### Screening of crystals that contain carbon for a chosen value of the density

The aim is to find, among 14 crystals that contain carbon, one with a density of 6.68 g/cm³ to within 0.30 g/cm³. I compute the density for one candidate at a time using PW91 in SIESTA. Below, the candidates are listed with their mean atomic mass, which is already known.

```
candidate,structure,mean atomic mass (u)
Hf4Nb2CN5,P-3m1,81.82
TiTaCN,R3m,63.71
TiCrCO,Cm,31.97
HfTiC2,R-3m,62.59
ZrC,rock salt,51.62
Zr2Hf3C2N3,R3m,78.40
Ge2PbC,P-6m2,91.12
GeC2O6,C222,21.41
Zr2TlC,P6_3/mmc,99.71
VAlC2,R-3m,25.49
Ti2CN,P4/mmm,30.44
HfMoCN,P3m1,75.11
ZrTaAlC3,C2/c,55.86
SiC,wurtzite,20.05
```

I guide the selection by a trend seen in earlier results for crystals that contain carbon: a higher mean atomic mass mostly comes with a higher density.

1. HfMoCN is calculated first and gives 11.20 g/cm³.
2. The value lies above the target, so I select TiCrCO, with a lower mean atomic mass of 31.97 u. I find 5.48 g/cm³.
3. With the result below the target, I move to ZrTaAlC3, whose mean atomic mass of 55.86 u is higher. The calculation gives 8.07 g/cm³.
4. Drawing a straight line through the two most recent results, I place the target at a mean atomic mass of about 43.04 u. Among those left, ZrC (51.62 u) lies nearest and gives 6.54 g/cm³.

I therefore take this crystal as the one I was looking for, since its result meets the target within the tolerance. In total I made four runs.